Search over biaxial strain in the (111) plane for a chosen isotopically pure lattice thermal conductivity at 300 K of ZnO (zinc blende)

This search determined the biaxial strain in the (111) plane at which the isotopically pure lattice thermal conductivity at 300 K of ZnO (zinc blende) equalled 57.8 W/(m K) within 0.7 W/(m K), using PBEsol in VASP 6.6.1. The available settings were limited to 0, +1.5, +3 and +4.5 %, and no runs were made at other values.

Starting at 0 %, the calculation returned 59.9 W/(m K). At the outermost setting, the first run had returned a value above the target. The search continued on the one remaining side with +1.5 %, which gave 58.2 W/(m K). This met the tolerance, and the search stopped after two runs.